The aim is to identify the pressure for which Sr2TiSnO6 (P4/mmm) exhibits a lattice parameter a of 5.505 Å within 0.007 Å. The calculations employ LDA as implemented in VASP 6.6.1. The available runs are restricted to settings of 0, 4, 8 and 16 GPa.

An initial calculation at 4 GPa yields 5.535 Å.

The value obtained so far is too high. Since pressure usually shortens the lattice parameters, the next run used 8 GPa, which gave 5.501 Å. The value thus meets the target of 5.505 Å within the stated tolerance, and the search ends here after two runs.